### Finding the share of Ti replaced by Zr that gives TiO2 (I4_1/amd) the wanted density

The question here is at which share of Ti replaced by Zr the density of TiO2 (I4_1/amd) reaches 4.159 g/cm³, within 0.050 g/cm³. I answer it with calculations using rigid-ion Morse in LAMMPS. For reference, the settings that can be run are 0, 25, 50, 75 and 100 %. Values in between cannot be computed directly.

I start at 50 %, which gives 4.352 g/cm³. That is higher than wanted. A second run at 25 %, to find the direction, gives 4.133 g/cm³. This meets the target of 4.159 g/cm³ within the tolerance, which ends the search. An interpolation between runs gives about 28.0 % for exactly 4.159 g/cm³.